This search sought the biaxial strain in the (001) plane giving Ti7Al4Cu3 (P4mm) a mean nearest-neighbour distance of 2.7249 Å, within 0.0020 Å. All runs used PBE with VASP. Runs were possible only at -3, -2, -1 and 0 %.

At −1 %, the first run gave 2.7475 Å.

It is known that stretching a crystal usually moves its atoms apart. Because the current value was too high, −2 % was chosen next. It gave 2.7377 Å.

The last two results, joined by a straight line, pointed to about −3.3 %. The nearest setting was −3 %, which gave 2.7260 Å.

The tolerance was met at this point, and the search for 2.7249 Å was complete.